Goal: the biaxial strain in the (0001) plane at which the volume per atom of ZnS (P6_3mc) reaches 20.52 Å³, within 0.05 Å³. Calculations with PBE in Quantum ESPRESSO answer this. At present, runs can be done only at -1.6, -0.8, 0, +0.8 and +1.6 %.

The first result, at 0 %, is 20.26 Å³. It is known that stretching a crystal usually gives it more volume. With the value too low, the next setting is +1.6 %, and it gives 20.72 Å³.

By a straight line through the last two points, the target lies near +0.90 %. At +0.8 %, the closest available, the result is 20.49 Å³. That lies within tolerance of the target of 20.52 Å³. The search ends after three runs.

The runs described above are collected below in the order they were carried out.

```
strain (%)  volume per atom (Å³)
0                          20.26
1.6                        20.72
0.8                        20.49
```